## Finding a target electron affinity among films that contain tellurium

The aim was to find which of 11 films that contain tellurium had an electron affinity of 4.204 eV, within 0.080 eV. The electron affinity was calculated for one candidate at a time with PBE+D3(BJ) in Quantum ESPRESSO 7.5. All crystal structures came from an earlier relaxation with PBE. The band gap of each candidate was known from earlier calculations and is listed below.

```
candidate           crystal structure                     film  band gap (eV)
Hg3TeSeS(11-20)                  P3m1                    8.9 Å           0.66
Mg2Zn8Te5S5(11-20)                  –   8 Å, Te at the surface           2.27
AlCuTe2(110)                    I-42d                   10.8 Å           0.94
Zn3TeSe2(10-10)                     –  10 Å, Te at the surface           1.09
Na2Te(110)                          –   8 Å, Na at the surface           1.85
Na2Ag4Te3(110)                      –   8 Å, Ag at the surface           0.31
K4Na2Te3(110)                       –    8 Å, K at the surface           1.78
Zn2TeSe(11-20)                   P3m1                    6.3 Å           2.05
Mg3Te2S(10-10)                      –   12 Å, S at the surface           2.31
Mg3Te2Se(10-10)                     –  12 Å, Se at the surface           2.36
MgTe(10-10)                         –  12 Å, Te at the surface           2.43
```

Earlier results for films that contain tellurium showed that those with a larger band gap mostly had a smaller electron affinity. This guided the choice of candidates.

The first candidate was K4Na2Te3(110), with an electron affinity of 1.768 eV.

Since the value was too low, Na2Ag4Te3(110) was calculated next, as its band gap of 0.31 eV was smaller. The result was 4.947 eV.

From the last two results, a straight line pointed to a band gap of about 0.65 eV. The remaining crystal closest to this was Hg3TeSeS(11-20), with 0.66 eV. Its result was 4.613 eV.

The straight line through the two latest results met the target at a band gap of about 1.09 eV, and Zn3TeSe2(10-10), at 1.09 eV, was the nearest candidate left. It gave 3.838 eV.

A linear estimate from the last two results placed the target near a band gap of 0.89 eV. The closest remaining candidate was AlCuTe2(110), at 0.94 eV, which gave 4.067 eV.

The search ended without a match. Based on the results obtained and the rule that guided the search, the wanted crystal was expected to have a band gap between 0.66 eV and 0.94 eV, but none of the untried candidates fell in that range. The closest result was that of AlCuTe2(110), at 4.067 eV.